Tuning the transverse strain of ZnPbSeS (P3m1) by strain along [1-100] under uniaxial stress

Find the strain along [1-100] under uniaxial stress at which ZnPbSeS (P3m1) has a transverse strain of -0.20 %, within 0.04 %. The runs use PBE+D3(BJ) in VASP. The available settings are limited to -1.5, -0.75, +0.75 and +1.5 %.

Start at -0.75 %: the result is 0.21 %. The value is too high. We know that a crystal that is stretched in one direction usually shrinks across it, so +0.75 % is the setting to try, and it yields -0.21 %. This matches -0.20 % within the tolerance, which ends the search.